## Target density for SrCaZr2O6 (Imm2) and the pressure that yields it

Target: a density of 5.325 g/cm³ for SrCaZr2O6 (Imm2), within 0.020 g/cm³. The pressure is varied. Runs use rigid-ion Morse in LAMMPS. Runs are available only at 0, 5, 10, 15 and 20 GPa.

At 20 GPa, the first run gives 5.418 g/cm³. So far the value is too high. The search moves to 10 GPa because pressure raises the density. Result: 5.204 g/cm³. A straight line through the two latest runs meets the target at about 15.7 GPa. At 15 GPa, the nearest setting, the run gives 5.315 g/cm³. This is within the tolerance. The search ends.